The question is which biaxial strain in the (0001) plane gives BaNiSe2 (R-3m) a volume per atom of 23.232 Å³, to within 0.030 Å³. I answered it with PBEsol calculations in VASP 6.6.1. Runs are only available at -1, 0, +1 and +2 %.

Starting at 0 %: 23.490 Å³.

The value is too high, and since stretching a crystal usually gives it more volume, the next run uses −1 %. It gives 23.251 Å³. Close enough to 23.232 Å³, so that ends the search after two runs.